# Adjusting pressure to bring ReMoS4 (P2_1/m) to a target lattice parameter c

I search for the pressure that gives ReMoS4 (P2_1/m) a lattice parameter c of 11.617 Å (tolerance 0.050 Å), calculating with r2SCAN+D3(BJ) in VASP 6.6.1. My calculations are restricted to 0, 2, 4 and 8 GPa, so the answer has to come from those runs.

At 0 GPa the first run gives 12.192 Å. The last result is too high, and pressure usually shortens the lattice parameters. I therefore chose 2 GPa as the next setting. Result: 11.831 Å. From a straight line through the last two runs the target should lie at about 3.2 GPa. At 4 GPa, the closest I can use, I get 11.596 Å. That is inside the tolerance, and I need no further runs.